## Finding the biaxial strain in the (0001) plane at which GaInSb2 (P3m1) has a desired volume per atom

This study addressed the biaxial strain in the (0001) plane required for a volume per atom of 30.89 Å³ in GaInSb2 (P3m1), within 0.09 Å³. The volume per atom was calculated with PBEsol using GPAW. Only the settings -2, -1, 0, +1 and +2 % were available for the calculations.

A first calculation was performed at 0 % and yielded 31.37 Å³. Because stretching a crystal usually gives it more volume and the last result was too high, the search proceeded to −2 %. This run gave 30.43 Å³.

A linear estimate based on the last two runs gave about −1.0 %, and the next calculation was made at the nearest setting, −1 %. It gave 30.90 Å³. The result was accordingly accepted as matching the target of 30.89 Å³, and the search was stopped.